### A search over the strain along [001] under uniaxial stress for a chosen mean nearest-neighbour distance of CuAuSn2 (Pnnm)

The question here is which strain along [001] under uniaxial stress brings the mean nearest-neighbour distance of CuAuSn2 (Pnnm) to 2.719 Å within 0.001 Å, and we address it with PBE in VASP. Because the runs could be performed only at -1, 0, +1 and +2 %, the search for the wanted value is restricted to these settings.

A first calculation at 0 % gives 2.722 Å.

The value so far was too high. Because stretching a crystal usually moves its atoms apart, the next run used −1 %, which gave 2.719 Å.

That is close enough to the target of 2.719 Å, and the search is complete after two runs.